## Finding the biaxial strain in the (0001) plane that gives WSiC2 (P3m1) a chosen volume per atom

The question is at which biaxial strain in the (0001) plane the volume per atom of WSiC2 (P3m1) reaches 11.320 Å³. A tolerance of 0.020 Å³ is allowed. Calculations with PBEsol in VASP 6.6.1 answer it. Only the following settings can be computed: -0.75, 0, +0.75 and +1.5 %.

We start at 0 %. The result is 11.451 Å³.

The value so far is too high. We know that stretching a crystal usually gives it more volume. The next setting is therefore -0.75 %. It gives 11.327 Å³.

The result is close enough to 11.320 Å³. No further run is needed.